Calculations in UPET with PET-OMat-S give the elastic constant C33 of one candidate at a time. The search covers 14 crystals that contain zinc. The target is 305.78 GPa, within 6.00 GPa. Each candidate has a known volume per atom. These values come from earlier calculations and are listed below.

| candidate | volume per atom (Å³) |
|---|---|
| TiZnO3 (R-3) | 10.701 |
| CaZnSn2 (P4/mmm) | 24.682 |
| ZnHg3Se3S (R3m) | 27.898 |
| LaZn2AlAs (P4/nmm) | 20.742 |
| Zr4ZnAlC2 (P-6m2) | 17.303 |
| TiZnIn2N4 (P-6m2) | 13.637 |
| Mg2Zn2HgTe5 (R3m) | 32.985 |
| Mg3Zn2O5 (R-3m) | 9.871 |
| LiCe2ZnIn2 (P-6m2) | 23.657 |
| LaZnNi2Si (I4mm) | 16.985 |
| Mg2ZnTe2S (P3m1) | 29.279 |
| Mn3ZnF8 (P-42m) | 12.141 |
| La2ZnRh (P4/mmm) | 25.035 |
| ZnTlPt2 (P4/mmm) | 17.241 |

We can use a trend here. Earlier results for crystals that contain zinc show that the elastic constant C33 is mostly lower where the volume per atom is larger. This points to the next candidate. We start with TiZnIn2N4. The result is 178.58 GPa. This falls short. A smaller volume per atom should help, so TiZnO3 is tried. Its volume per atom is 10.701 Å³, its result 224.95 GPa. That is too low. So a crystal with a smaller volume per atom comes next: Mg3Zn2O5, whose volume per atom is 9.871 Å³. It gives 302.46 GPa. This is within the tolerance. It is the crystal we were looking for.